This search uses PBE in the unnamed plane-wave code to find out at which biaxial strain in the (001) plane the volume per atom of Sc3Al2InN6 (P4mm) comes to 11.03 Å³, within 0.02 Å³. For this, the options are -0.8, 0, +0.8 and +1.6 %, with nothing outside that list.

At 0 %, the first result is 10.91 Å³. The value so far is too low. Since stretching a crystal usually gives it more volume, the next run uses +1.6 %, which gives 11.13 Å³.

A straight line through the last two runs reaches the target at about +0.87 %. The nearest available setting is +0.8 %, which gives 11.02 Å³. That falls within tolerance, which finishes the search in three runs.